# Share of In replaced by Al needed for InAs (zinc blende) to reach a target maximum zone-centre vibration frequency

For InAs (zinc blende), the share of In replaced by Al was sought at which the maximum zone-centre vibration frequency equalled 336.41 cm⁻¹ to within 3.00 cm⁻¹. All runs used PBEsol+D3 in SIESTA 5.4.2. Only the settings 25, 50, 75 and 100 % were available for runs.

At 50 %, the initial run yielded 354.00 cm⁻¹. The result exceeded the target, and a single run did not show which way to go. A second run at 75 % gave 368.36 cm⁻¹.

A linear estimate from the last two results put the target at about 19 %. The run was made at 25 %, the closest setting, and gave 337.87 cm⁻¹. The result met the target of 336.41 cm⁻¹ within the tolerance, so no further runs were made.